Among 8 crystals of space group I4/mmm that contain oxygen, which one has a minimum direct gap of 1.7 eV, within 0.1 eV? r2SCAN calculations in GPAW 26.7.0 are run for one candidate at a time. Known formation energy, taken from earlier calculations, per candidate:

```
candidate	formation energy (eV/atom)
CsCuO	-1.0490
Hf2N2O	-2.4066
NaCuO	-1.0769
Zr2TiO6	-3.4464
Lu2MgO4	-3.2855
Bi2SeO2	-1.0343
Nb2O5	-2.7672
Sc2TeO2	-3.0195
```

For crystals of space group I4/mmm that contain oxygen, earlier results indicate that the minimum direct gap is mostly smaller where the formation energy is higher. The search uses this to decide which candidate to try.

The search starts with CsCuO. The result is 1.3 eV.

The result is below the target. NaCuO has a lower formation energy (−1.0769 eV/atom) and is tried next. It gives 1.7 eV.

This crystal meets the target. Done.